## Reaching a target band gap in GaAlN2 (P3m1) by adjusting the biaxial strain in the (0001) plane

Which biaxial strain in the (0001) plane gives GaAlN2 (P3m1) a band gap of 2.641 eV, within 0.009 eV? Calculations with PBE+D3, carried out in VASP, settle this. Calculations are available only at -2, -1, 0, +1 and +2 %.

The first setting tried is 0 %. It gives 2.684 eV. The result lies above the target. A single run gives no direction, so the next run is at -2 %. This yields 2.728 eV. Drawing a straight line through the two latest points places the target near +2.0 %. The run is made at +2 %, the nearest available setting, and gives 2.548 eV. With the target between the values at 0 % and +2 %, the search moves to +1 %. This run gives 2.640 eV. With this value the target is reached within the tolerance. The search is complete.